## Finding a crystal with a target bulk modulus among crystals that contain arsenic

Using UPET with PET-OMAD-S, we calculate the bulk modulus of 12 crystals that contain arsenic one by one until one comes to 54.7 GPa, within 1.0 GPa.

Earlier calculations already provide the formation energy for every candidate, listed here.

```
candidate    structure  formation energy (eV/atom)
Al2In2As3P        Pmm2                     -0.3177
Ga5InSb2As4         Pm                     -0.2000
Ga4SbAsP2           Cm                     -0.2681
AlInSbAs          P3m1                     -0.1577
Be2Pb2AsP3         R3m                      0.1015
In5As4P            R3m                     -0.1947
AlGa2As3            Cc                     -0.3474
Mg2BeAsP          P3m1                     -0.4345
Nb4AsP3             C2                     -1.0016
Al3GaAs3P          R3m                     -0.4178
Al2In3AsPN3         Pm                     -0.2169
Ga6Sb2AsP3          C2                     -0.2491
```

Earlier results for crystals that contain arsenic show that those with a higher formation energy mostly have a lower bulk modulus. This guides the choice of candidates.

We begin with Ga4SbAsP2, which gives 65.7 GPa. The result exceeds the target. We move to a higher formation energy and take In5As4P (-0.1947 eV/atom), which yields 55.3 GPa. With this, the crystal that was looked for is found.